The aim is the share of As replaced by Sb at which the density of states near the Fermi level of FePtAs (P-62m) comes to 1.079 states/eV per atom, within 0.005 states/eV per atom. The runs use PBE in GPAW 26.7.0. Calculations are available only at 0, 33.3, 66.7 and 100 %.

At 66.7 %, the first run yields 1.005 states/eV per atom. Below the target, and with one run the way to go is unclear. The run at 33.3 % gives 0.995 states/eV per atom. The step took the value away from the target. Going to 100 % instead gives 1.078 states/eV per atom. The value falls within the tolerance, and no further runs are needed.